Using GPAW 26.7.0 and GLLB-SC, we sought the pressure at which the band gap of CO2 (rutile) comes to 10.929 eV, with a tolerance of 0.030 eV. Structures were relaxed beforehand with HSE06+D3. Runs are available only at 0, 1, 2, 3 and 4 GPa.

First result: 11.299 eV, at 0 GPa. With the first run at an extreme setting and its value too high, the search can only continue to one side. 1 GPa gives 11.071 eV. From a straight line through the last two runs, the estimate is 1.6 GPa. The run at 2 GPa, nearest to it, gives 10.921 eV. That matches 10.929 eV within tolerance, so the search stops here, after three runs.